**Volume per atom of TiCrN2 (P-3m1) as a function of biaxial strain in the (0001) plane**

For TiCrN2 (P-3m1), the biaxial strain in the (0001) plane that gives a volume per atom of 9.16 Å³ within 0.01 Å³ is determined with PET-OMat-S, using UPET 0.3.1. Only the settings -1, -0.5, 0, +0.5 and +1 % are available for runs.

A first run is made at 0 % and gives 9.21 Å³. The value obtained so far is too high. Since stretching a crystal usually gives it more volume, −1 % was run next, and 9.10 Å³ was obtained. From a straight line through the two most recent results, the target is expected near −0.45 %. At −0.5 %, the closest available setting, 9.15 Å³ is obtained. The result is close enough to 9.16 Å³, so the search is ended. In total, three runs were made.